Here it is shown how one of 11 crystals that contain nitrogen can be found with an effective hole mass within 0.1 mₑ of 0.5 mₑ. Each calculation is made with rVV10 in VASP 6.6.1 and covers a single candidate.

From earlier calculations, the band gap is already available for every candidate. These values are shown below.

```
candidate,structure,band gap (eV)
H9C12S2NO,P2_1/c,2.4
GaB3P2N2,Pmm2,0.6
HfSnN2F2,P-4m2,1.4
H4CSN2,P-42_1m,3.5
HgH4C3NCl2,P-1,2.5
TaNbN2,Imm2,0.4
Al2B2P3N,P-6m2,0.9
H2SeC4N,P2_1/c,2.6
H4SeCN2,Pmc2_1,2.6
HfGeN2,R-3m,0.4
LiNO3,R3m,2.3
```

From earlier results it is known that, for crystals that contain nitrogen, the effective hole mass is mostly larger when the band gap is larger. This rule, which is limited to crystals that contain nitrogen, is followed here.

The search is started with TaNbN2. Its effective hole mass comes out as 0.2 mₑ. The result lies below the target. For this reason Al2B2P3N is taken next, as its band gap is larger (0.9 eV). A value of 1.0 mₑ is obtained. From the last two results, a straight line suggests a band gap of about 0.6 eV. The candidate closest to this is GaB3P2N2, with 0.6 eV, and a value of 0.4 mₑ is found. The crystal that was sought has thus been found.